# A search for a set density across crystals that contain gold

We search 11 crystals that contain gold for a density of 12.159 g/cm³ within 0.300 g/cm³, running MACE-MPA-0 in MACE on one candidate after another.

The mean atomic mass is known beforehand for each candidate:

| candidate | mean atomic mass (u) |
|---|---|
| Zn2NiAu (P4/mmm) | 96.61 |
| AgAu2Sn (P-6m2) | 155.13 |
| Ca2ScAuO4 (P4/mmm) | 48.26 |
| CoAuSn8 (C222) | 120.56 |
| AuGe4 (Ccce) | 97.50 |
| K2MnAuCl6 (P-3m1) | 54.28 |
| AlAuSe2 (P3m1) | 95.47 |
| KNa2AuO2 (Imm2) | 52.34 |
| Ag2AuSn (Pmm2) | 132.85 |
| Ta2CuAu (Pmmm) | 155.60 |
| InAu (CsCl type) | 155.89 |

For crystals that contain gold, earlier results link a higher mean atomic mass to a higher density in most cases, and the search follows this trend.

1. Starting with Ag2AuSn, we obtain 11.304 g/cm³.
2. Below target. Next comes AgAu2Sn, with a higher mean atomic mass (155.13 u), and the result is 11.367 g/cm³.
3. The result falls short of the target. We move to a higher mean atomic mass and take InAu (155.89 u), which yields 12.217 g/cm³.

This crystal satisfies the target of 12.159 g/cm³ within the tolerance, and the search closes after three runs.